Screening of crystals of space group R-3m that contain oxygen by volume per atom

A volume per atom of 15.03 Å³, within 0.40 Å³, is the target of this search among 14 crystals of space group R-3m that contain oxygen. For each candidate, the volume per atom is obtained from a separate PBE calculation in the unnamed code.

Known values of the mean atomic mass for the candidates are collected in the table below.

```
candidate,mean atomic mass (u)
Ta2Si2O,86.8
BiO5,48.2
SrO,51.8
AlO6,17.6
BaZrO2,65.1
Cd3O2,73.8
LuY3O2,78.9
Ge2SbO3,52.5
Mg2Ti2O3,27.5
Sc2Ta3O,108.1
Ga2SnO4,46.0
MnO,35.5
Zn4As3O,62.8
P3O2,25.0
```

For crystals of space group R-3m that contain oxygen, it is known from earlier results that a higher mean atomic mass is mostly accompanied by a larger volume per atom. This trend is used to select the next candidate.

1. The search starts with Zn4As3O, which gives 17.65 Å³.
2. The last result exceeds the target. A candidate with a lower mean atomic mass is therefore calculated: BiO5 (48.2 u), which yields 14.89 Å³.

With this result inside the tolerance, the crystal is identified as the one sought, after two runs.